## Target longitudinal speed of sound: a search through crystals that contain tungsten

The question was which of 11 crystals that contain tungsten came to a longitudinal speed of sound of 5.17 km/s, within 0.07 km/s. Candidates were calculated one after the other with PBEsol in the unnamed plane-wave code. Values of mean nearest-neighbour distance from earlier calculations, one per candidate:

| candidate | structure | mean nearest-neighbour distance (Å) |
|---|---|---|
| PtIrWMo | Pmmm | 2.720 |
| Ti2Ru3W | P4/mmm | 2.622 |
| WSiGe | Fdd2 | 2.620 |
| VWB4 | Pmmm | 1.926 |
| Cu4W | I4/m | 2.494 |
| TiWSiC | Pmm2 | 2.276 |
| WSiC2 | P6_3mc | 1.927 |
| Ta3WN4 | P-6m2 | 2.200 |
| WMo3 | P2/m | 2.714 |
| Ru3WO8 | Immm | 1.926 |
| Nb4W5 | P-3m1 | 2.732 |

For crystals that contain tungsten, earlier results showed mean nearest-neighbour distance and longitudinal speed of sound moving in opposite directions: where the mean nearest-neighbour distance was larger, the longitudinal speed of sound was mostly lower. The candidates were chosen accordingly. Run 1 was on TiWSiC. The longitudinal speed of sound came to 5.98 km/s. Above target, so the search went to Ti2Ru3W, whose mean nearest-neighbour distance of 2.622 Å is larger. Result: 6.06 km/s. The result for Ti2Ru3W moved away from the target, against the rule of thumb, so the mean nearest-neighbour distance was not all that counted. The search went on. To bring the value down toward the target, a larger mean nearest-neighbour distance was tried: Nb4W5, at 2.732 Å, which gave 5.17 km/s. The value fell within the tolerance, so the search ended with this crystal.